## In search of the right pressure: the lattice parameter c of Sr2Zr2P3Cl3 (Amm2)

Using PBE in SIESTA, I looked for the pressure at which the lattice parameter c of Sr2Zr2P3Cl3 (Amm2) equals 12.7493 Å to within 0.0200 Å. Only the following settings could be computed: 0, 0.5, 1 and 2 GPa.

I started at 0 GPa and got 12.8805 Å. So far the value was too high. It is well established that pressure usually shortens the lattice parameters, so the next setting to try was 1 GPa, and it gave 12.6378 Å. A straight line through the last two runs reaches the target at about 0.54 GPa. The nearest setting available is 0.5 GPa, and it gives 12.7435 Å. That result lies within the tolerance, so three runs were all it took.